### Finding the biaxial strain in its plane that sets the maximum zone-centre phonon frequency without LO shift of WSeS (single layer)

The task is to find the biaxial strain in its plane at which WSeS (single layer) has a maximum zone-centre phonon frequency without LO shift of 422.7 cm⁻¹, within 0.8 cm⁻¹. Each trial is a GFN1-xTB calculation in tblite. It should be borne in mind that the computations are limited to -1, 0, +1 and +2 %.

The opening run is made at -1 %, and it returns 427.5 cm⁻¹.

The opening run, at an extreme setting, gave too high a value. That leaves settings on a single side. Next is 0 %, with a result of 422.4 cm⁻¹.

This meets the target of 422.7 cm⁻¹ within the tolerance, and the search ends after two runs.

Interpolated between the runs, the setting for exactly 422.7 cm⁻¹ comes out at about -0.06 %.